This section seeks the biaxial strain in the (0001) plane for which AlAgS2 (P3m1) attains a maximum zone-centre phonon frequency without LO shift of 422.6 cm⁻¹, allowing a deviation of 3.0 cm⁻¹. The maximum zone-centre phonon frequency without LO shift is calculated with PBEsol using VASP. Runs were possible at -3, -1.5, 0, +1.5 and +3 % only, and the discussion below is confined to these settings.

A first run is made at +3 %, yielding 417.7 cm⁻¹.

An extreme setting was chosen for the first run, and the result falls short of the target. Consequently the search is confined to one side of the range. The next run, at +1.5 %, returns 431.1 cm⁻¹.

A linear interpolation between the results for +1.5 % and +3 % suggests that the target of 422.6 cm⁻¹ would be reached at approximately +2.5 %. These two settings are neighbours, however, and neither yields a result within the tolerance, so the search ends without a match. The closer of them is +3 %, with 417.7 cm⁻¹.